Search for the share of O replaced by S at which WO3 (ReO3 type) reaches a target volume per atom

Sought: the share of O replaced by S at which WO3 (ReO3 type) has a volume per atom of 15.0 Å³, within 0.6 Å³. Calculated with PBEsol in Quantum ESPRESSO. The available settings are limited to 0, 33.3, 66.7, 83.3 and 100 %.

First run at 0 %: 13.8 Å³. The result of the first run, made at an end of the range, is too low. Only settings on one side are left, and 33.3 % comes next, giving 17.0 Å³. Between the neighbouring settings 0 % and 33.3 % the result passes 15.0 Å³ without either coming within the tolerance. The nearest result is 13.8 Å³, for 0 %. A straight line between the two gives the target at about 12 %.